**The band gap of crystals of space group I-4 that contain nitrogen and a search for a chosen value**

Suppose we want a crystal with a band gap of 1.57 eV, give or take 0.10 eV, among 9 crystals of space group I-4 that contain nitrogen. We calculate the band gap of the candidates one by one with r2SCAN, using GPAW. The table below gives the known mean atomic mass of each candidate.

| candidate | mean atomic mass (u) |
|---|---|
| YAlIn2N4 | 50.19 |
| Si5GeN8 | 23.22 |
| In4As2PN | 81.76 |
| Al4As2PN | 37.84 |
| HfSn5N8 | 63.15 |
| HfGe5N8 | 46.69 |
| ZrSi4GeN8 | 27.73 |
| Si2GeSnN4 | 37.94 |
| Ga4InN5 | 46.37 |

For crystals of space group I-4 that contain nitrogen, earlier results show that the mean atomic mass and the band gap mostly move in opposite directions, so that a higher mean atomic mass goes with a smaller band gap. We used this trend to pick the next candidate. The calculation for Si5GeN8, the first candidate, gives 4.29 eV. That lies above the target, so we move to HfSn5N8, which has a higher mean atomic mass of 63.15 u. The calculation gives 0.78 eV. A straight line through the last two results puts the target at a mean atomic mass of about 54.16 u. Of the candidates left, YAlIn2N4 comes nearest, with 50.19 u, and it gives 1.54 eV. With this result the crystal meets the requirement, and the search stops.